At what strain along [001] under uniaxial stress does the volume per atom of TiZnGa2 (P4/mmm) come to 15.36 Å³ (within 0.01 Å³)? To find out, we ran PBE calculations in VASP 6.6.1. Only a fixed set of settings is available for runs, namely 0, +0.5, +1 and +1.5 %.

Our first run is at 0 %, with a result of 15.33 Å³. So far the result is too low. The physics helps here: stretching a crystal usually gives it more volume. Following that, we go to +1 %, which gives 15.41 Å³. A linear estimate based on the last two runs lands at about +0.37 %. The run at the nearest setting, +0.5 %, gives 15.37 Å³. That lands within the tolerance, so we are done after three runs.